Which of 11 gallium-doped crystals that contain oxygen has a change in volume per atom of 4.67 %, within 0.10 %? This is answered by calculating the change in volume per atom of one candidate at a time, with PET-OMat-S in UPET. The table below lists the distance to the site's neighbours of each candidate, taken from earlier calculations.

\begin{tabular}{lrrr}
\hline
candidate & crystal structure & defect & mean distance to neighbours (Å) \\
\hline
Zn3CdSO3 & Pm & Ga-doped, +1.5\% biaxial strain in the (001) plane, cell of 32 atoms & 2.0399 \\
MgAl2O4 & Cmcm & Ga-doped, cell of 70 atoms & 2.0066 \\
SrSiO3 & C2/c & Ga-doped, cell of 30 atoms & 1.8619 \\
Zn2GeSnO6 & R3 & Ga-doped, cell of 40 atoms & 2.0152 \\
MgZnGe2O6 & R3 & Ga-doped, cell of 40 atoms & 2.0027 \\
ScAlO3 & Pnma & Ga-doped, cell of 40 atoms & 2.3173 \\
Mg2ZnO3 & Immm & Ga-doped, cell of 30 atoms & 2.1396 \\
MgZn3O4 & Amm2 & Ga-doped, cell of 32 atoms & 1.9103 \\
Ni3TeO6 & R3 & Ga-doped, cell of 40 atoms & 2.0526 \\
Ba2SnO4 & I4/mmm & Ga-doped, cell of 35 atoms & 2.0653 \\
MnSi2O5 & C2/c & Ga-doped, cell of 32 atoms & 1.8267 \\
\hline
\end{tabular}

Among gallium-doped crystals that contain oxygen, earlier results suggest that the change in volume per atom mostly falls as the distance to the site's neighbours rises. The search uses this to choose the next candidate.

First, Ga-doped ScAlO3 is calculated. Its change in volume per atom is -0.38 %. To bring the result up, the search picks a crystal with a smaller distance to the site's neighbours: Ga-doped MgZn3O4 (1.9103 Å). It gives 0.77 %. That is below the target. The next candidate therefore has a smaller distance to the site's neighbours: Ga-doped MnSi2O5, at 1.8267 Å, which gives 4.71 %. This crystal meets the target of 4.67 %, which ends the search.